The question is at what pressure the volume per atom of TaVO5 (Cmcm) reaches 15.9 Å³, to within 0.1 Å³. It is answered by calculations with r2SCAN in VASP. Only 0, 2, 4 and 6 GPa are on offer as run settings.

First run at 4 GPa: 15.0 Å³.

0 GPa was chosen next because pressure lowers the volume per atom and the last value was too low. It comes out at 15.9 Å³.

That is within the tolerance of the target, so the search stops here after two runs.